# The density of crystals that contain oxygen and the choice of a crystal

The search covers 12 crystals that contain oxygen, with a density of 6.66 g/cm³, within 0.30 g/cm³, as the aim. One candidate at a time is calculated with revPBE+D4 in VASP 6.6.1. The candidates and their known mean atomic mass are these:

```
candidate         structure  mean atomic mass (u)
HfO2                   Pnma                 70.16
SnO2               P4_2/mnm                 50.24
SiO               CsCl type                 22.04
BiClO                P4/nmm                 86.81
CdO               rock salt                 64.20
La2O3                P6/mmm                 65.16
SnO2                 rutile                 50.24
BaZrO3     cubic perovskite                 55.31
Sr3SnO                Pm-3m                 79.51
HfO2               fluorite                 70.16
MgO               rock salt                 20.15
PbO2               fluorite                 79.73
```

Earlier results for crystals that contain oxygen show that those with a higher mean atomic mass mostly have a higher density. The choice of candidate follows this rule.

The calculation for PbO2, taken first, yields 10.24 g/cm³.

Since the result is too high, SnO2 (rutile) is taken next, with its lower mean atomic mass of 50.24 u. It gives 6.78 g/cm³.

This crystal is therefore the one sought, found after two runs.